We search 12 crystals that contain silicon for a volume per atom of 10.83 Å³ within 0.20 Å³, computing one candidate at a time with LDA in GPAW.

Here is the known mean atomic mass of each candidate.

<table>
<tr><th>candidate</th><th>structure</th><th>mean atomic mass (u)</th></tr>
<tr><td>Si5C3</td><td>P-4m2</td><td>22.1</td></tr>
<tr><td>TiSi2O6</td><td>C222</td><td>22.2</td></tr>
<tr><td>V3Si</td><td>Pm-3n</td><td>45.2</td></tr>
<tr><td>SiC</td><td>R-3m</td><td>20.0</td></tr>
<tr><td>HfSiS</td><td>P4/nmm</td><td>79.5</td></tr>
<tr><td>SiSn3C4</td><td>P-43m</td><td>54.0</td></tr>
<tr><td>AuSi4</td><td>Ccce</td><td>61.9</td></tr>
<tr><td>HfTiSi2</td><td>P4/mmm</td><td>70.6</td></tr>
<tr><td>ZrWSi2</td><td>P-6m2</td><td>82.8</td></tr>
<tr><td>Ta3Si</td><td>Pm-3n</td><td>142.7</td></tr>
<tr><td>LuNiPtSi2</td><td>I4mm</td><td>97.0</td></tr>
<tr><td>MoSi2</td><td>Fddd</td><td>50.7</td></tr>
</table>

The choice follows a trend from earlier results for crystals that contain silicon. Where the mean atomic mass is higher, the volume per atom is mostly larger as well. First you compute AuSi4 and get 15.82 Å³. To bring the value down, you take Si5C3, with a lower mean atomic mass (22.1 u), and obtain 11.96 Å³. The value is too high. Next is SiC, whose mean atomic mass of 20.0 u is lower, and the result is 10.75 Å³. The value is close enough to 10.83 Å³, so this crystal is the answer.